# Target change in volume per atom: candidates among lanthanum-doped crystals

We search 14 lanthanum-doped crystals for a change in volume per atom of 1.760 %, allowing 0.200 %. The change in volume per atom of each candidate is computed separately with PET-OMAD-S in UPET.

Below is the distance to the site's neighbours of each candidate, as obtained in earlier calculations.

```json
[
  {"candidate": "CaCu2O3", "crystal structure": "Pmmn", "defect": "La-doped, cell of 48 atoms", "mean distance to neighbours (Å)": 2.480},
  {"candidate": "SrAg2Si2", "crystal structure": "I4/mmm", "defect": "La-doped, cell of 25 atoms", "mean distance to neighbours (Å)": 3.316},
  {"candidate": "Y2PN", "crystal structure": "R-3m", "defect": "La-doped, cell of 28 atoms", "mean distance to neighbours (Å)": 2.702},
  {"candidate": "BaB6", "crystal structure": "Pm-3m", "defect": "La-doped, cell of 28 atoms", "mean distance to neighbours (Å)": 3.100},
  {"candidate": "ZrHf2TiO8", "crystal structure": "I-42m", "defect": "La-doped, cell of 48 atoms", "mean distance to neighbours (Å)": 2.432},
  {"candidate": "SrCu2O3", "crystal structure": "Pmmn", "defect": "La-doped, cell of 48 atoms", "mean distance to neighbours (Å)": 2.590},
  {"candidate": "ScTaO4", "crystal structure": "Pnc2", "defect": "La-doped, cell of 24 atoms", "mean distance to neighbours (Å)": 2.382},
  {"candidate": "Y5Si3", "crystal structure": "P6_3/mcm", "defect": "La-doped, cell of 32 atoms", "mean distance to neighbours (Å)": 3.104},
  {"candidate": "SrLi2", "crystal structure": "cubic Laves", "defect": "La-doped, cell of 48 atoms", "mean distance to neighbours (Å)": 3.741},
  {"candidate": "Ba2CuHgO4", "crystal structure": "P4/mmm", "defect": "La-doped, cell of 32 atoms", "mean distance to neighbours (Å)": 2.670},
  {"candidate": "Ca3As2P", "crystal structure": "P-62m", "defect": "La-doped, cell of 36 atoms", "mean distance to neighbours (Å)": 2.983},
  {"candidate": "Sr5Ca3", "crystal structure": "I4/mmm", "defect": "La-doped, cell of 32 atoms", "mean distance to neighbours (Å)": 4.024},
  {"candidate": "Zn3CdO4", "crystal structure": "P-4m2", "defect": "La-doped, cell of 32 atoms", "mean distance to neighbours (Å)": 2.310},
  {"candidate": "BaZnSO", "crystal structure": "Cmcm", "defect": "La-doped, cell of 32 atoms", "mean distance to neighbours (Å)": 2.644}
]
```

The choice is guided by earlier results for lanthanum-doped crystals: where the distance to the site's neighbours is larger, the change in volume per atom is mostly smaller.

The first candidate is La-doped Y5Si3, and its change in volume per atom comes out as 0.923 %.

Too low. The next choice is La-doped Y2PN, whose distance to the site's neighbours of 2.702 Å is smaller, and its result is 1.841 %.

With this, the crystal that was looked for is found.